Which of 8 films with (111) faces has a surface energy of 0.60 J/m² within 0.06 J/m²? The surface energy is calculated with PBEsol in VASP 6.6.1, one candidate at a time. The table lists the mean nearest-neighbour distance of each candidate from previous calculations.

| candidate | crystal structure | film | mean nearest-neighbour distance (Å) |
|---|---|---|---|
| Co3Au(111) | Cu3Au type | 4.2 Å | 2.41 |
| Fe3Ni(111) | Cu3Au type | 6.0 Å | 2.45 |
| HgPt3(111) | Cu3Au type | 11.5 Å | 2.79 |
| CaCd3(111) | Cu3Au type | 7.9 Å | 3.11 |
| Fe3Pd(111) | Cu3Au type | 6.4 Å | 2.55 |
| LuIn3(111) | Cu3Au type | 7.8 Å | 3.14 |
| In(111) | bcc | 4.3 Å | 3.23 |
| AgPt3(111) | Cu3Au type | 6.8 Å | 2.75 |

Earlier results for films with (111) faces show that those with a larger mean nearest-neighbour distance mostly have a lower surface energy, which guides the choice. Fe3Pd(111) comes first and gives 2.18 J/m². Too high. The next candidate has a larger mean nearest-neighbour distance: In(111), at 3.23 Å, gives 0.57 J/m². The search therefore ends here, with this crystal as the one sought.